Which of 13 crystals that contain tin has a maximum zone-centre phonon frequency without LO shift of 557.95 cm⁻¹, within 30.00 cm⁻¹? To find out, we calculate the maximum zone-centre phonon frequency without LO shift of one candidate after another with SevenNet-0 in SevenNet.

For each candidate, the bulk modulus is already known from previous calculations. The values are:

```
candidate   structure  bulk modulus (GPa)
Ba3Al2SnO8         Cm               65.50
ZrHfSn2O6         R3m               94.46
Mg6GaSn        P4/mmm               39.69
HfGeSn2O8          Cm              150.97
Mg5SnO6          C2/m              134.75
CoNi2Sn6       I4/mmm               83.03
Li2CdSnS4       I-42m               33.74
Sn4Te2SeS        C2/m               39.04
Si3Ge2SnN8         C2              204.29
Cu3AuSn4         P2/m               81.26
Sc2Sn2O7         C2/m              110.52
SrSn2PbO6      P4/mmm              144.34
Mg2SiSnSb4        I-4               40.45
```

For crystals that contain tin, previous results indicate that the maximum zone-centre phonon frequency without LO shift is mostly higher where the bulk modulus is higher. This trend is used to choose candidates.

We start with Mg2SiSnSb4, which gives 280.34 cm⁻¹. This is too low, so a crystal with a higher bulk modulus is next: CoNi2Sn6, whose bulk modulus is 83.03 GPa. It gives 148.37 cm⁻¹. This does not follow the rule of thumb: CoNi2Sn6 takes the result away from the target. Other factors besides the bulk modulus play a part, and the search goes on. To bring the value up, we go to a higher bulk modulus. The candidate SrSn2PbO6, at 144.34 GPa, gives 695.53 cm⁻¹. From a linear estimate through the last two results, the target lies near a bulk modulus of 128.92 GPa. The closest remaining candidate is Mg5SnO6, at 134.75 GPa, which gives 541.23 cm⁻¹. This crystal therefore meets the requirement, which completes the search.